Here the question is at what biaxial strain in the (001) plane the in-plane stress of NbO (Pm-3m) comes to 10.581 GPa within 1.000 GPa, and it is answered by PBE calculations run in CP2K. At -2, -1, +1 and +2 %, and at no other setting, runs could be performed.

At −1 %, the initial value is −6.334 GPa. The value obtained so far is too low. Since more stretching needs more tensile stress, the next run uses +2 %, which gives 10.476 GPa. The result meets the target of 10.581 GPa within the tolerance, which ends the search.